A target band gap among crystals of three elements

Here the question is which of 9 crystals of three elements has a band gap of 1.601 eV, within 0.060 eV. To answer it, I calculate the band gap with WC in GPAW, one crystal at a time.

Earlier calculations give the formation energy of each candidate, listed in the table below.

```
candidate  structure  formation energy (eV/atom)
Zr2TiZn       P4/mmm                       −0.12
Sr3SeO2        P-3m1                       −2.43
LiSbS2        P4/mmm                       −0.70
MgZnO2           R3m                       −2.06
W3MoO12         I4mm                       −2.14
GaIn2Sb3        Imm2                       −0.09
TiCu4Ir        F-43m                       −0.16
MgCdS2          P3m1                       −1.04
BaHgTe2         R-3m                       −0.77
```

Earlier results for crystals of three elements show that those with a higher formation energy mostly have a smaller band gap. I use this to guide my choice.

For GaIn2Sb3, the first crystal I calculate, the result is 0.000 eV. The result lies below the target. Next I take MgZnO2, with a lower formation energy of −2.06 eV/atom, and obtain 1.609 eV. This candidate is the one I wanted, found after two runs.